Matching a target effective hole mass within a set of crystals that contain aluminium

Which of 12 crystals that contain aluminium has an effective hole mass of 0.341 mₑ, within 0.040 mₑ? We calculate the effective hole mass one candidate at a time with PBE+D3(BJ) in SIESTA 5.4.2. The table below lists the band gap for every candidate, taken from earlier calculations.

```json
[
  {"candidate": "Li3AlH6", "structure": "R-3", "band gap (eV)": 3.66},
  {"candidate": "AlGa4In3Se8", "structure": "P3m1", "band gap (eV)": 0.67},
  {"candidate": "Al2SbAs", "structure": "P3m1", "band gap (eV)": 0.40},
  {"candidate": "Al3GaTeSe3", "structure": "Cm", "band gap (eV)": 1.05},
  {"candidate": "AlGa4As5", "structure": "R3m", "band gap (eV)": 0.58},
  {"candidate": "Al2GaIn3Se4S2", "structure": "Cm", "band gap (eV)": 0.96},
  {"candidate": "AlN", "structure": "wurtzite", "band gap (eV)": 4.29},
  {"candidate": "Al2Ga2Sb3As", "structure": "Fmm2", "band gap (eV)": 0.41},
  {"candidate": "AlInSeS", "structure": "Pm", "band gap (eV)": 1.20},
  {"candidate": "Zn6AlGa2BN8", "structure": "P1", "band gap (eV)": 0.87},
  {"candidate": "Al2CuAgSe4", "structure": "I-4", "band gap (eV)": 1.18},
  {"candidate": "AlB7N8", "structure": "Cmm2", "band gap (eV)": 3.95}
]
```

Among crystals that contain aluminium, a larger band gap has mostly gone with a larger effective hole mass in earlier results, which helps us decide what to try.

First up is AlGa4As5. Its effective hole mass is 0.090 mₑ.

Since the result is below the target, we pick a crystal with a larger band gap, namely AlInSeS (1.20 eV). It gives 0.367 mₑ.

This is close enough, so the search ends with this crystal after two runs.